Screening crystals of three elements for a chosen minimum direct gap

The question in this part is which of 13 crystals of three elements has a minimum direct gap of 1.70 eV, within 0.10 eV, where the minimum direct gap is calculated for one candidate at a time with PBEsol in PySCF. These calculations start from crystal structures which had been relaxed with LDA beforehand.

The mean atomic mass of every candidate is already known and is listed in the table below.

| candidate | structure | mean atomic mass (u) |
|---|---|---|
| CsCaH3 | cubic perovskite | 35.20 |
| YNiSb | half-Heusler | 89.79 |
| GaAl3N4 | P3m1 | 25.84 |
| SrTiO3 | cubic perovskite | 36.70 |
| Cd2TeSe | P3m1 | 107.85 |
| HfSiO4 | Cmmm | 45.10 |
| Y2SO2 | P-3m1 | 48.37 |
| CsPbBr3 | I4/mcm | 115.96 |
| La2SO2 | P-3m1 | 68.38 |
| CsPbBr3 | Amm2 | 115.96 |
| CsPbBr3 | cubic perovskite | 115.96 |
| YInN2 | P3m1 | 57.94 |
| ScInN2 | P3m1 | 46.95 |

Earlier results for crystals of three elements show that those with a higher mean atomic mass mostly have a smaller minimum direct gap, and this trend was used to guide the choice of candidates. I started with CsPbBr3 (cubic perovskite), and its minimum direct gap comes out as 1.04 eV. The value is below the target, so the search moves to a candidate with a lower mean atomic mass. This is YNiSb, whose mean atomic mass is 89.79 u, and it gives 1.35 eV. A linear estimate from the last two results places the target near a mean atomic mass of 60.24 u. Among the candidates left, YInN2 is closest at 57.94 u, and its result is 0.73 eV. This does not fit the rule of thumb, since the result for YInN2 is further from the target, which means that more than the mean atomic mass is involved, and the search continues. Because the last result is too low, GaAl3N4 was taken next, as its mean atomic mass of 25.84 u is lower, and the calculation gives 3.51 eV. According to a straight line through the last two results, a mean atomic mass of about 46.74 u should meet the target. The closest of the remaining crystals is ScInN2, with 46.95 u, which gives 1.53 eV. Drawing a straight line through the last two results, the target would be reached at a mean atomic mass of about 45.14 u, so the nearest remaining candidate, HfSiO4 (45.10 u), was calculated next and gives 1.72 eV. This is close enough to the target of 1.70 eV, so this crystal is the one that was sought, found after six runs.